A target mean nearest-neighbour distance for BaSrCuO3 (Imm2) and the biaxial strain in the (001) plane that yields it

At which biaxial strain in the (001) plane does the mean nearest-neighbour distance of BaSrCuO3 (Imm2) reach 2.1701 Å, within 0.0008 Å? We answer this with calculations using SevenNet-0+D3(BJ) in SevenNet. The runs are limited to -2, -1, 0, +1 and +2 %.

The first run is at 0 %. It gives 2.1656 Å. This value is too low. One run does not show which way to go. So we make a second run at +1 %. It gives 2.1622 Å. By a straight line through the last two points, the target lies at about -1.3 %. We run at -1 %, the nearest setting. This gives 2.1698 Å. The value lies within the tolerance. We stop after three runs.